The task is to bring the shortest interatomic distance of TiSe2 (CdI2 type) to 2.550 Å, within 0.003 Å, by changing the pressure. Each run is a PBE+D3(BJ) calculation in the unnamed plane-wave code. The available settings are -2, -1, 0, 1.8, 4.2, 9, 18, 30, 45 and 60 GPa. Runs at any other setting are not possible.

At 0 GPa, the first run gives 2.540 Å.

The last run gives a value that is too low. The next setting follows from the fact that pressure usually brings the atoms closer together. It is −2 GPa, and it gives 2.557 Å.

By a straight line through the last two runs, the target lies near −1.2 GPa. The nearest setting is −1 GPa. It yields 2.548 Å.

The value matches 2.550 Å within the tolerance, and no further run is needed.